### Which of the crystals with the cubic Laves structure meets a net spin moment per atom target

The search covers 10 crystals with the cubic Laves structure. Sought: a net spin moment per atom of 0.37 μB within 0.03 μB, calculated with PBE in FLEUR MaX-R8.1, one candidate per run. The crystal structures were relaxed beforehand with PBEsol. Known density of states near the Fermi level per candidate, taken from previous calculations:

| candidate | DOS within 0.2 eV of the Fermi level (states/eV per atom) |
|---|---|
| TaFe2 | 1.3 |
| LuFe2 | 0.9 |
| ScFe2 | 0.7 |
| LuCo2 | 1.1 |
| YFe2 | 1.0 |
| CeMg2 | 2.6 |
| LuMn2 | 1.3 |
| ZrMn2 | 1.1 |
| TaCo2 | 1.4 |
| Co2Mo | 1.6 |

Among crystals with the cubic Laves structure, those with a higher density of states near the Fermi level have mostly had a smaller net spin moment per atom in earlier results. The choice follows this trend. The first candidate, Co2Mo, gives 0.48 μB. The result is too high. The next candidate is CeMg2, with a higher density of states near the Fermi level of 2.6 states/eV per atom. It gives 0.36 μB. This crystal meets the target within tolerance, found after two runs. End of search.